The pressure is sought at which the maximum zone-centre phonon frequency without LO shift of InAlSb2 (P-4m2) comes to 324.7 cm⁻¹, to within 2.0 cm⁻¹. Runs use r2SCAN with VASP 6.6.1. Calculations are available only at 0, 2, 4 and 8 GPa.

At 8 GPa, the starting point, the result is 353.4 cm⁻¹.

Because the first run, at the end of the range, gave too high a value, all remaining candidates lie on one side. The next is 4 GPa, with a result of 334.1 cm⁻¹.

By linear estimate from the last two runs, the target lies near 2.1 GPa. The run at 2 GPa, the closest setting available, gives 324.0 cm⁻¹.

The result meets the target of 324.7 cm⁻¹ within the tolerance. The search is complete.